The aim here is to find the biaxial strain in the (0001) plane at which the minimum direct gap of MgCdS2 (R-3m) reaches 1.512 eV, within 0.008 eV. The calculations use PBEsol in Quantum ESPRESSO. The crystal structures had been relaxed with PBE before these calculations. Calculations were possible only at -1.5, -0.75, 0, +0.75 and +1.5 %.

The search begins at 0 %, with a result of 1.438 eV.

The value is below the target. With only one run we cannot tell which direction helps, so we try +0.75 % as well, which gives 1.395 eV.

Drawing a straight line through the last two results, we expect the target at about −1.29 %. The nearest setting we can use is −1.5 %. It gives 1.512 eV.

That is close enough to the target of 1.512 eV, and the search stops after three runs.